**Locating the biaxial strain in the (0001) plane at which MoP (WC type) reaches a target density**

For MoP (WC type), we vary the biaxial strain in the (0001) plane until the density matches 7.54 g/cm³ within 0.01 g/cm³. All runs use WC in Quantum ESPRESSO 7.5. The available settings are limited to -2.4, -1.6, -0.8 and 0 %.

The first run, at 0 %, gives 7.38 g/cm³. So far the result is too low. From physics, stretching a crystal usually lowers its density. This points to -1.6 %, and the run gives 7.54 g/cm³. This satisfies the tolerance, and the search concludes.